### Biaxial strain in the (001) plane required for a chosen in-plane stress in MnPS3 (C2/m)

Target: an in-plane stress of -2.331 GPa for MnPS3 (C2/m), to within 0.400 GPa, by varying the biaxial strain in the (001) plane. Calculations were done with rev-vdW-DF2 in VASP. We can carry out calculations at -3, -1.5, +1.5 and +3 %, and at no other settings.

At -3 % the result is -4.404 GPa. At this stage the value is too low. Given that more stretching needs more tensile stress, the next setting is -1.5 %, at -2.092 GPa. This is close enough to -2.331 GPa, and the search ends after two runs. Interpolated between the runs, -1.66 % would give -2.331 GPa exactly.